### Locating a crystal of a given mean nearest-neighbour distance among crystals that contain bismuth

The target is a mean nearest-neighbour distance of 2.05 Å, within 0.02 Å, among 8 crystals that contain bismuth. We evaluate the candidates singly with r2SCAN in VASP.

We start from the mean atomic mass, which the table gives for each candidate.

| candidate | structure | mean atomic mass (u) |
|---|---|---|
| InAu2BiO4 | P-3m1 | 97.7 |
| LaAl2BiO6 | Fm-3m | 49.8 |
| BaCdBiF | P4/nmm | 119.4 |
| AlCoBi2O6 | R3 | 60.0 |
| Gd2BiN | P4/nmm | 134.4 |
| KHf2BiO6 | Amm2 | 70.1 |
| AlBiO3 | cubic perovskite | 56.8 |
| BiF3 | ReO3 type | 66.5 |

The search draws on earlier results for crystals that contain bismuth, in which the mean nearest-neighbour distance is mostly larger where the mean atomic mass is higher.

1. For BiF3, the first candidate, we obtain a mean nearest-neighbour distance of 2.26 Å.
2. The result exceeds the target. We therefore pick AlBiO3, whose mean atomic mass is lower at 56.8 u, and obtain 2.03 Å.

The search therefore ends with this crystal after two runs.